Which of 9 crystals that contain copper has a volume per atom of 22.49 Å³, within 0.70 Å³? We calculate the volume per atom candidate by candidate with PBE+D3 in SIESTA 5.4.2.

The candidates and their known mean atomic mass are:

| candidate | mean atomic mass (u) |
|---|---|
| InCuO2 (R-3m) | 53 |
| Cs2InCuI6 (Fm-3m) | 121 |
| ZnCu2GeTe4 (I-42m) | 97 |
| Cu2HgSiSe4 (I-4) | 84 |
| GaCuO2 (P6_3/mmc) | 41 |
| AlCuO2 (P6_3/mmc) | 31 |
| CuI (wurtzite) | 95 |
| ZnCu2GeSe4 (I-42m) | 73 |
| Cu2SnS3 (Cc) | 57 |

Earlier results indicate that, among crystals that contain copper, the volume per atom is mostly larger when the mean atomic mass is higher. We let this guide the search. We begin with Cu2SnS3 and find 20.21 Å³. Too low. Next comes Cu2HgSiSe4, with a higher mean atomic mass of 84 u. We obtain 23.09 Å³. This crystal matches the target of 22.49 Å³, and the search stops after two runs.